I sought, among 13 crystals of space group P2/m that contain selenium, a crystal with a mean nearest-neighbour distance of 3.0805 Å within 0.0100 Å. The mean nearest-neighbour distance was computed with PET-OMAD-S in UPET 0.3.1, one candidate at a time. To guide the search, I use the mean atomic mass, which is known for all candidates and given below.

| candidate | mean atomic mass (u) |
|---|---|
| Li2YSbTe2Se2 | 79.7 |
| Sn3TeSe2 | 106.9 |
| Cd8Se5S3 | 86.9 |
| Mg4TeSe2S | 51.9 |
| ScInSeO2 | 54.1 |
| Ge3TeSe2 | 83.9 |
| Ge8Se5S3 | 67.0 |
| Pb3TeSe2 | 151.2 |
| Li2YSbSe4 | 67.6 |
| Cd3TeSe2 | 103.8 |
| SnPbTeSe | 133.1 |
| Cd2Sn4Se3S3 | 86.1 |
| MgSnPb4Se4S2 | 112.7 |

In earlier results for crystals of space group P2/m that contain selenium, the mean atomic mass and the mean nearest-neighbour distance have mostly risen together, a higher mean atomic mass going with a larger mean nearest-neighbour distance. I follow this trend in picking the next candidate.

1. I began with Li2YSbSe4, for which the mean nearest-neighbour distance comes out as 2.7991 Å.
2. As the value is too low, I went on to Cd3TeSe2, whose mean atomic mass of 103.8 u is higher. The calculation gives 2.8360 Å.
3. Since the value falls short of the target, the next candidate should have a higher mean atomic mass. I chose Pb3TeSe2 (151.2 u) and obtained 3.0836 Å.

This crystal is the one sought, and three runs were enough to find it.